This example shows how to search for the strain along [110] under uniaxial stress that brings the mean nearest-neighbour distance of AlGa2As3 (I-4m2) to 2.468 Å, within 0.001 Å. Each run is a GFN1-xTB calculation in tblite. You cannot pick any setting you like, though. A run can be carried out at 0, +1, +2 and +3 % only.

Starting at 0 %, we obtain 2.459 Å.

At the moment the value is too low. It helps to recall that stretching a crystal usually moves its atoms apart. Following this, we choose +2 %, and the result is 2.465 Å.

A straight line through the last two runs reaches the target at about +3.0 %. The nearest setting available is +3 %, which gives 2.469 Å.

This lies within the tolerance, so the search is finished after three runs.

For reference, here are all of the runs from this example, in the order we made them.

```
strain (%)  mean nearest-neighbour distance (Å)
0                                         2.459
2                                         2.465
3                                         2.469
```